Out of 13 crystals that contain bismuth, I looked for one with a volume per atom of 29.28 Å³, within 0.80 Å³. Each candidate was calculated in turn using PW91 in SIESTA. For each candidate, the known mean atomic mass is shown in the table below.

| candidate | structure | mean atomic mass (u) |
|---|---|---|
| Na3Bi | P6_3/mmc | 69.5 |
| ScAlBi2O6 | R3 | 58.6 |
| TiAlBi2O6 | R3 | 58.9 |
| YBi2 | Cmce | 169.0 |
| Ca2LiBiO4 | P4/mmm | 45.0 |
| Sr2TaBiO6 | P4/mmm | 66.1 |
| CaMg2Bi2 | P-3m1 | 101.3 |
| Cs4TaBiH12 | P-3m1 | 51.9 |
| Sc2TiBiO6 | R32 | 44.3 |
| TlBiSe2 | R-3m | 142.8 |
| ScBiO3 | R3c | 60.4 |
| KMgBi | P4/nmm | 90.8 |
| AlInBi2 | Amm2 | 139.9 |

Earlier results for crystals that contain bismuth show that those with a higher mean atomic mass mostly have a larger volume per atom, and this was used to guide the choice of candidates.

I began with Sr2TaBiO6, which gives 15.83 Å³.

The result falls short of the target, so AlInBi2 was chosen for its higher mean atomic mass (139.9 u). It gives 29.12 Å³.

This lies close enough to the target of 29.28 Å³, so the search ended with this crystal after two runs.